Target: a minimum direct gap of 2.3 eV, within 0.1 eV. Candidates: 12 crystals that contain zinc. Each is calculated in turn with SOGGA in VASP.

The mean atomic mass of each candidate is already known:

```
candidate,structure,mean atomic mass (u)
Zn2BeSeS2,I-4m2,47.14
Zn2PN3,Cmc2_1,33.96
ZnTe,zinc blende,96.49
ZnHg2PbTe4,R3m,148.02
ZnSe,zinc blende,72.18
Zn3HgSeS3,R3m,71.49
Zn3CdSeS3,R3m,60.46
Zn2CdSeS2,I-4m2,64.38
TaZn2N3,Cmc2_1,58.96
ZnTe,P6_422,96.49
MgZn2SeS2,I-4m2,49.69
VZn2N3,Cmc2_1,37.29
```

For crystals that contain zinc, earlier results indicate that the minimum direct gap is mostly smaller where the mean atomic mass is higher. The search uses this to decide which candidate to try.

The first candidate is ZnHg2PbTe4. Its minimum direct gap is 0.3 eV. The result is below the target. ZnSe has a lower mean atomic mass (72.18 u) and is tried next. It gives 1.3 eV. That is too low. So the next candidate has a lower mean atomic mass: Zn2PN3, with 33.96 u. It gives 3.3 eV. By a straight line through the two latest results, the target lies near a mean atomic mass of 53.07 u. MgZn2SeS2 is closest among the rest, at 49.69 u, and gives 2.0 eV. Linear estimate: a mean atomic mass of about 46.06 u. Nearest remaining candidate: Zn2BeSeS2, with 47.14 u. Result: 2.4 eV. This crystal meets the target. Done.